Films with (11-20) faces that contain carbon: locating a crystal by its ionisation energy

The aim is to find, among 9 films with (11-20) faces that contain carbon, one with an ionisation energy of 5.6 eV (tolerance 0.1 eV). Each candidate is calculated in turn with LDA in VASP 6.6.1. Structures were not relaxed at this level but taken from an r2SCAN relaxation. The band gap of each candidate is known from earlier calculations:

| candidate | crystal structure | film | band gap (eV) |
|---|---|---|---|
| Na2PtC2(11-20) | P-3m1 | 4.5 Å | 0.75 |
| Si3Ge2C(11-20) | P3m1 | 3.6 Å | 0.61 |
| BaMgC2O6(11-20) | R-3m | 5.0 Å | 3.88 |
| Si3Ge4C(11-20) | P3m1 | 3.7 Å | 0.70 |
| Na2PdC2(11-20) | P-3m1 | 8.9 Å | 0.64 |
| Ge5C(11-20) | P3m1 | 3.8 Å | 0.40 |
| Ba2Li2CS(11-20) | P-6m2 | 8.3 Å | 0.15 |
| SiC(11-20) | wurtzite | 4.6 Å, H-capped | 3.50 |
| TiSiC2(11-20) | P3m1 | 9.7 Å | 0.89 |

For films with (11-20) faces that contain carbon, previous results show a trend: larger band gap, mostly higher ionisation energy. The choice of candidates follows it.

The calculated ionisation energy of Si3Ge4C(11-20), the first candidate, is 5.0 eV. Below target, so the next candidate has a larger band gap: Na2PtC2(11-20) at 0.75 eV. It gives 3.1 eV. The rule of thumb fails for Na2PtC2(11-20): its result is further from the target, so band gap is not all that counts. Since the value is too low, a larger band gap is needed. BaMgC2O6(11-20), with 3.88 eV, gives 6.8 eV. Since the value is too high, a smaller band gap is needed. SiC(11-20), with 3.50 eV, gives 5.6 eV. This crystal meets the target within the tolerance. Total: four runs.